The question is which of 13 crystals that contain lanthanum reaches a transverse speed of sound of 2.483 km/s within 0.080 km/s. Each candidate gets its own MACE-MPA-0 calculation in MACE.

The mean nearest-neighbour distance of each candidate is known from earlier calculations:

| candidate | structure | mean nearest-neighbour distance (Å) |
|---|---|---|
| LaTiSi | I4_1md | 2.7863 |
| La2SnPbO6 | R-3 | 2.2121 |
| LaBi | rock salt | 3.3377 |
| CaLa2CdAg4 | P4/mmm | 3.2144 |
| BaLa2ZrO6 | P2_1/c | 2.2310 |
| LaZn | CsCl type | 3.2592 |
| La2NiSiO6 | P4/mmm | 2.0011 |
| La3MgO | Pm-3m | 2.7604 |
| La3ZnO4 | P-43m | 2.4161 |
| La3Au3As4 | I-43d | 2.8407 |
| La2ScAlO6 | R-3 | 2.0425 |
| LaSm | R-3m | 3.6783 |
| La2InBiO6 | P-6m2 | 2.2669 |

For crystals that contain lanthanum, earlier results suggest that the transverse speed of sound is mostly lower when the mean nearest-neighbour distance is larger. I pick the next candidate with this in mind.

For La2ScAlO6, the first candidate, I get 3.391 km/s.

The result is too high. Next is LaTiSi, whose mean nearest-neighbour distance is larger at 2.7863 Å, and it gives 2.164 km/s.

The last two results define a straight line that reaches the target at a mean nearest-neighbour distance of about 2.5929 Å. Of the candidates not yet calculated, La3MgO (2.7604 Å) is closest, and its result is 2.194 km/s.

Too low, so I move to a smaller mean nearest-neighbour distance and pick La3ZnO4 (2.4161 Å). The result is 1.406 km/s.

La3ZnO4 did not behave as the rule of thumb predicts and moved the value away from the target. I conclude that the mean nearest-neighbour distance is not everything and continue. To bring the value up I go to a smaller mean nearest-neighbour distance: BaLa2ZrO6 at 2.2310 Å gives 2.613 km/s.

Drawing a straight line through the two most recent results, the target corresponds to a mean nearest-neighbour distance of roughly 2.2509 Å. Of the candidates left, La2InBiO6 (2.2669 Å) is nearest, and its result is 2.432 km/s.

So this is the one, found after six runs.